Aim: find the biaxial strain in the (0001) plane at which SiSn2C (R3m) has a volume per atom of 22.22 Å³, within 0.03 Å³, using PBE in GPAW. We can run at -1, -0.5, 0, +0.5 and +1 % only.

At 0 %, the first run gives 21.86 Å³. The current result is too low. This points to +1 %, because stretching a crystal usually gives it more volume, and the run at +1 % gives 22.21 Å³. The result is within tolerance, which ends the search after two runs.